## Finding the biaxial strain in the (001) plane that gives NiGe (Pnma) a target density

I searched for the biaxial strain in the (001) plane at which the density of NiGe (Pnma) comes to 8.365 g/cm³, with a tolerance of 0.007 g/cm³, running PET-OMAD-S in UPET. The only settings I can do runs at are -0.75, 0, +0.75 and +1.5 %.

At 0 % the first calculation gives 8.321 g/cm³. The current value is too low. I went to -0.75 % because stretching a crystal usually lowers its density, and that run returned 8.365 g/cm³. That is within the tolerance, so I stopped there.